The share of Se replaced by S at which the band gap of Cd3HgSe4 (Pm) reaches 0.943 eV, within 0.030 eV, is determined from HSE06 calculations performed with PySCF. The geometries used here were obtained from an earlier relaxation with PBE. Calculations were restricted to 0, 25, 50, 75 and 100 %.

A value of 1.142 eV results from the initial calculation at 75 %. As this value lies above the target and the direction of change is not yet known, a second run is performed at 100 %, giving 1.351 eV. A straight line through the last two runs reaches the target at about 51 %. The nearest available setting, 50 %, gives 0.956 eV. This result is within the tolerance, so the search was concluded.